## Searching crystals of four elements for a target mean nearest-neighbour distance

Here the aim was a mean nearest-neighbour distance of 2.0797 Å, within 0.0200 Å, among 14 crystals of four elements. Each candidate was calculated in turn at the PBEsol level in the unnamed plane-wave code. Already known for all candidates, the mean atomic mass is shown below.

| candidate | mean atomic mass (u) |
|---|---|
| Zn2Hg2SeS3 (P3m1) | 88 |
| ZrHfTi2Si8 (Amm2) | 49 |
| Cs2CuBiCl6 (Fm-3m) | 75 |
| TiRuWC (P6_3mc) | 86 |
| MnZnNiRh (Pmmm) | 70 |
| Sr4CoSbO8 (C2/m) | 47 |
| HfNbV2N4 (P3m1) | 54 |
| Sc2GeTe2S2 (I-4m2) | 69 |
| HfGaP2F (P-6m2) | 66 |
| ZrHf2AlN (Cmc2_1) | 98 |
| Gd2GaAu2P (P-6m2) | 135 |
| CoRuSiGe (P2_1) | 65 |
| VSnN2F2 (Pm) | 39 |
| HfNbCN (C2) | 74 |

Among crystals of four elements, a higher mean atomic mass has mostly gone with a larger mean nearest-neighbour distance in earlier results. The search was guided by this relation. For CoRuSiGe, the first candidate, the calculated mean nearest-neighbour distance is 2.3435 Å. Next, VSnN2F2 was chosen for its lower mean atomic mass of 39 u, since the previous value was too high. It yields 1.9836 Å. From the last two results, a straight line meets the target at a mean atomic mass of roughly 46 u. Among those left, Sr4CoSbO8 is nearest with 47 u, and its result is 2.0924 Å. The search among crystals stopped here, with the sought crystal identified after three runs.